Question: at which strain along [110] under uniaxial stress does the mean nearest-neighbour distance of SnO2 (I4_1/amd) reach 2.095 Å, within 0.001 Å? Answered by calculations with PBE in CP2K 2026.2. Runs can be made only at -3, -2, -1 and 0 %.

The first run is at 0 % and gives 2.106 Å. The value so far is too high. Since stretching a crystal usually moves its atoms apart, the next setting is -2 %, on the side this indicates. It gives 2.098 Å. The linear estimate is about -2.7 %, and the nearest setting available is -3 %. It gives 2.095 Å. The result lies within the tolerance around the target 2.095 Å. The search stops after three runs.